## Finding the biaxial strain in the (001) plane that gives LaH2 (fluorite) the wanted maximum zone-centre phonon frequency without LO shift

The question addressed here is at which biaxial strain in the (001) plane the maximum zone-centre phonon frequency without LO shift of LaH2 (fluorite) reaches 693.4 cm⁻¹, within 4.0 cm⁻¹, and calculations with SevenNet 0.13.0 at the SevenNet-0 level are used to answer it. Because runs can be performed only at 0, +1, +2 and +3 %, the discussion that follows is confined to these settings.

The opening run is made at +2 % and returns 683.6 cm⁻¹. Being too low, the value calls for a second run to find the direction, and at +1 % this yields 667.8 cm⁻¹.

Drawing a straight line through the last two points suggests roughly +2.6 %, so the run is made at the nearest setting, +3 %, which yields 701.2 cm⁻¹. The search thus closed without success. Between the adjacent settings +2 % and +3 % the result passes through the target of 693.4 cm⁻¹, yet neither of them lies within the tolerance. The nearer is +3 %, which gives 701.2 cm⁻¹, and linear interpolation between the two results points to a setting of about +2.6 %.